### Pressure and the lattice parameter c of MgSn5O6 (P4mm)

Calculations with r2SCAN+D3(BJ) in VASP were run to find the pressure that brings the lattice parameter c of MgSn5O6 (P4mm) to 13.57 Å, within 0.08 Å. For this search, the permitted settings are 0, 2, 4, 6 and 8 GPa and no others.

The first run, at 0 GPa, gives 14.22 Å. It is known that pressure usually shortens the lattice parameters. As the current value is too high, the next setting is 4 GPa, and it gives 13.12 Å.

From a linear estimate through the last two runs, the target lies at about 2.4 GPa. The closest setting, 2 GPa, gives 13.53 Å. The target of 13.57 Å is met within the tolerance, and no further runs are needed.